Finding a crystal with the right effective electron mass among crystals of space group Pmm2

We have 9 crystals of space group Pmm2, and we want the one whose effective electron mass comes to 0.65 mₑ, give or take 0.03 mₑ. Each candidate gets its own LDA calculation in SIESTA. These calculations use structures that were relaxed with a different method, r2SCAN.

We start from what earlier calculations tell us about the minimum direct gap of each candidate:

| candidate | minimum direct gap (eV) |
|---|---|
| CaZr2PbO6 | 3.21 |
| Al2SbAs | 0.91 |
| Zr3HfO8 | 4.09 |
| Zn2Cd4Te5Se | 0.54 |
| BaZr2PbO6 | 3.41 |
| Zr2SnPbO6 | 1.68 |
| Ba3ZrTi2O9 | 2.47 |
| Mg2ZnHgTe3S | 0.66 |
| TaVO5 | 1.18 |

Earlier results for crystals of space group Pmm2 show that those with a larger minimum direct gap mostly have a larger effective electron mass, and we use this to guide the choice.

We begin with Al2SbAs. The calculation gives 0.14 mₑ.

As the result falls short of the target, Zr2SnPbO6, with a larger minimum direct gap of 1.68 eV, is calculated next and gives 0.37 mₑ.

From the last two results, a straight line says we need a minimum direct gap of roughly 2.62 eV. Among the remaining crystals, Ba3ZrTi2O9 is nearest with 2.47 eV. Its result is 0.67 mₑ.

So this crystal is the one we wanted, and we are done.